Using PBEsol in GPAW, we searched for the biaxial strain in its plane that brings the minimum direct gap of Re2WSe3S3 (single layer) to 0.508 eV, with a tolerance of 0.005 eV. Our runs are restricted to -2, -1, 0, +1 and +2 %, which means any answer must come from among these points.

We began at 0 % and obtained 0.477 eV. That was lower than wanted, but one run could not show which way to go, so we probed at +1 % as well and found 0.506 eV. The result matches the target of 0.508 eV within the tolerance, and with two runs made the search was finished.